At which strain along [001] under uniaxial stress would the isotopically pure lattice thermal conductivity at 300 K of SiC (zinc blende) come to 576 W/(m K), within 2 W/(m K)? We answered this with PBEsol runs in VASP. Runs were possible only at -3, -2, -1 and 0 %.

We started at 0 %, which gave 541 W/(m K).
Because the first run, at an extreme setting, already gave a value that was too low, the search could only move in one direction. −1 % came next and gave 557 W/(m K).
A straight line through the last two runs reached the target at about −2.2 %. The nearest available setting was −2 %, which gave 567 W/(m K).
From a straight line through the last two points, the target lay at about −2.9 %. The run at −3 %, the nearest setting, gave 575 W/(m K).
The value was within the tolerance, which ended the search.